# Finding a target volume per atom among crystals of space group C2/m that contain oxygen

The goal is to find, among 17 crystals of space group C2/m that contain oxygen, one with a volume per atom of 13.933 Å³ ± 0.200 Å³. Each candidate is calculated with PET-OMat-S in UPET. The mean atomic mass is available for each candidate beforehand:

<table>
<tr><th>candidate</th><th>mean atomic mass (u)</th></tr>
<tr><td>Na2HfCoO4</td><td>43.4</td></tr>
<tr><td>Hf3SiO8</td><td>57.6</td></tr>
<tr><td>EuGaO3</td><td>53.9</td></tr>
<tr><td>ScIn2Cu3O6</td><td>46.8</td></tr>
<tr><td>HfTi3O8</td><td>37.5</td></tr>
<tr><td>TaInN2O</td><td>68.0</td></tr>
<tr><td>BaMoP2O8</td><td>35.3</td></tr>
<tr><td>TiTa2NbO8</td><td>52.6</td></tr>
<tr><td>Li2FeCoO4</td><td>24.1</td></tr>
<tr><td>Ta2O5</td><td>63.1</td></tr>
<tr><td>Sr6ZnRu2O12</td><td>46.9</td></tr>
<tr><td>Na2CoRuO4</td><td>33.7</td></tr>
<tr><td>ZrHfO4</td><td>55.6</td></tr>
<tr><td>La4NiPdO8</td><td>60.6</td></tr>
<tr><td>Li2TaMn3O8</td><td>34.8</td></tr>
<tr><td>Al2Ga2SiO8</td><td>26.9</td></tr>
<tr><td>Sr3CdFe2O6</td><td>48.6</td></tr>
</table>

In earlier results for crystals of space group C2/m that contain oxygen, the volume per atom is mostly larger where the mean atomic mass is higher. The search relies on this within these crystals.

We start with Li2TaMn3O8. Its volume per atom comes out as 11.421 Å³.

Below the target, so the search turns to a higher mean atomic mass. Sr3CdFe2O6, at 48.6 u, yields 14.903 Å³.

A straight line through the two latest results suggests a mean atomic mass of about 44.8 u. The next run is for Na2HfCoO4, at 43.4 u, and gives 11.790 Å³.

A straight line through the last two results puts the target at a mean atomic mass of about 47.0 u. Of the remaining candidates, Sr6ZnRu2O12 comes nearest (46.9 u) and gives 14.324 Å³.

The last two results, on a straight line, reach the target at a mean atomic mass of about 46.4 u. We take ScIn2Cu3O6 (46.8 u), the nearest remaining, and get 13.879 Å³.

The search therefore ends here, with this crystal as the one sought.